One candidate at a time, PET-MAD-S 1.6 calculations in UPET give the maximum zone-centre phonon frequency without LO shift of 10 crystals of space group I-4m2, until one reaches 626.5 cm⁻¹ within 7.0 cm⁻¹. The following table lists the volume per atom for each candidate, taken from earlier calculations.

| candidate | volume per atom (Å³) |
|---|---|
| MgScSe2I | 29.6 |
| Al2InSb2As | 28.8 |
| Al2GaAsN2 | 14.0 |
| GaIn2SbAs2 | 28.5 |
| YAgSO | 18.0 |
| LiLaGa3 | 19.8 |
| GaIn2As2P | 25.6 |
| TiAlAgRu | 15.1 |
| In4Te2SeS | 27.1 |
| GaSb2As2P | 28.2 |

Among crystals of space group I-4m2, a larger volume per atom mostly goes with a lower maximum zone-centre phonon frequency without LO shift, according to earlier results. This guides the choice of candidates.

For LiLaGa3, the first candidate, the result is 357.1 cm⁻¹. The result is too low, so the next candidate has a smaller volume per atom: Al2GaAsN2, with 14.0 Å³. It gives 626.2 cm⁻¹. This crystal is the one that was looked for, and the search ends after two runs.